The aim is to find, among 14 crystals that contain oxygen, one with a minimum direct gap of 3.5 eV to within 0.1 eV. I compute the minimum direct gap for one candidate at a time using RPBE+D3 in GPAW. For the crystal structures, I relied on a prior relaxation performed with PBE.

The following table lists the mean atomic mass of all candidates, which is known beforehand.

| candidate | structure | mean atomic mass (u) |
|---|---|---|
| In2O3 | C2/m | 56 |
| AlGa3O6 | Cm | 33 |
| MgZnO2 | R-3m | 30 |
| CaBHO3 | P2_1/c | 17 |
| Mg2Ga2O5 | P2_1/m | 30 |
| ZnBeO2 | I-42d | 27 |
| RbNaBi2O4 | C2 | 74 |
| RbLiBi2O4 | C2 | 72 |
| Mg2B2O5 | P-1 | 17 |
| RbTlBi2O4 | C2 | 96 |
| SnSiO4 | P2_1 | 35 |
| Al2O3 | C2/m | 20 |
| KLaSn2O6 | Amm2 | 51 |
| SiGeN2O | Cm | 29 |

I guide the selection by a trend seen in earlier results for crystals that contain oxygen: a higher mean atomic mass mostly comes with a smaller minimum direct gap.

Al2O3 is calculated first and gives 4.7 eV. The result exceeds the target. I therefore choose SnSiO4, whose mean atomic mass is higher at 35 u, and obtain 2.6 eV. A straight line through the last two results puts the target at a mean atomic mass of about 29 u. Of the remaining candidates, SiGeN2O (29 u) comes closest and gives 3.5 eV. This crystal matches the target of 3.5 eV within the tolerance, so it is the one I was looking for. The search took three runs.